# Finding the share of Bi replaced by Sb that gives InBi (P4/nmm) a chosen lattice parameter c

For InBi (P4/nmm), the lattice parameter c depends on the share of Bi replaced by Sb. The search seeks a lattice parameter c of 4.886 Å, within 0.007 Å. The calculations use the unnamed code with PBEsol. Runs can be made at 0, 25, 50, 75 and 100 % only.

The first run is made at 50 %. The result is 4.855 Å. The result is too low. A second run at 100 % shows the direction. It gives 4.768 Å. The last two runs define a straight line. It meets the target at about 32 %. The next run is at 25 %, the nearest setting. The result is 4.881 Å. This is close enough to the target. The search took three runs in all.